# Solution: tuning the volume per atom of ScAlO3 (R3c) through the strain along [0001] under uniaxial stress

I search for the strain along [0001] under uniaxial stress at which the volume per atom of ScAlO3 (R3c) comes to 9.60 Å³, accepting a deviation of 0.01 Å³. Each run is a PBEsol calculation in VASP 6.6.1. For the calculations, I am limited to -3.6, -2.4, -1.2 and 0 %.

A first run at 0 % yields 9.75 Å³. With the value too high, I use the fact that stretching a crystal usually gives it more volume and pick -1.2 % next. This gives 9.68 Å³.

A linear estimate from the last two runs puts the target at about -2.6 %. I use the nearest setting, -2.4 %, and obtain 9.60 Å³. With this I have met the target of 9.60 Å³ after three runs.